**Searching crystals of space group Cmm2 for a target effective hole mass**

The aim is to find, among 12 crystals of space group Cmm2, one with an effective hole mass of 1.1 mₑ, to within 0.1 mₑ. Candidates are calculated one after another with PBEsol, using GPAW 26.7.0.

Earlier calculations give the following values of band gap for the candidates.

| candidate | band gap (eV) |
|---|---|
| Zn2Hg3Pb3Se8 | 0.298 |
| AlIn3As2P2 | 0.627 |
| Li3TaTe2Se2 | 1.970 |
| Ta2MoO8 | 1.230 |
| TaAu3Te2Se2 | 0.673 |
| Zn3CdTe2Se2 | 0.726 |
| TaCu3Se2S2 | 1.639 |
| TiGe2SnO8 | 1.609 |
| Hf2NbAlO8 | 2.502 |
| Zn3PbSe2S2 | 0.678 |
| Zr2GeSnO8 | 2.506 |
| ZnIn2Se2S2 | 0.980 |

To choose among the candidates, we use what earlier results show for crystals of space group Cmm2: a larger band gap mostly comes with a larger effective hole mass. First calculated: Zn3PbSe2S2, giving 0.7 mₑ. The result is too low. We move to a crystal with a larger band gap, ZnIn2Se2S2 (0.980 eV), which gives 0.3 mₑ. The calculation for ZnIn2Se2S2 moved away from the target. The band gap does not decide everything, and the search continues from here. Since the value lies below the target, we take TaCu3Se2S2, whose band gap is larger at 1.639 eV. Its result is 0.6 mₑ. Since the value lies below the target, we take Li3TaTe2Se2, whose band gap is larger at 1.970 eV. Its result is 1.1 mₑ. So this crystal meets the target 1.1 mₑ, and no further candidates need to be checked.